Which of the 8 crystals that contain silicon has a formation energy of 0.084 eV/atom, within 0.020 eV/atom, is found by calculating candidates in turn with PBEsol in VASP.

The table gives the volume per atom of the candidates, taken from earlier calculations.

| candidate | structure | volume per atom (Å³) |
|---|---|---|
| RuSi | P6_3/mmc | 16.60 |
| ZrSi4C5 | I-4 | 11.36 |
| ZrTi3Si8 | Cm | 14.58 |
| Ta3Ru3SiGe2 | P-6 | 14.90 |
| SiGe3Sn2 | P3m1 | 26.16 |
| NbVWSi6 | Fmm2 | 13.49 |
| Ti2NiPtSi2Ge2 | Pm | 14.76 |
| Si2GeSn3 | P3m1 | 27.42 |

Among crystals that contain silicon, a larger volume per atom has mostly gone with a higher formation energy in earlier results. The search uses this as a guide. For Ti2NiPtSi2Ge2, the first candidate, the calculated formation energy is -0.499 eV/atom. To raise the result, Si2GeSn3 is taken next, with a larger volume per atom of 27.42 Å³. It gives 0.097 eV/atom. The tolerance is met, and the search ends with this crystal.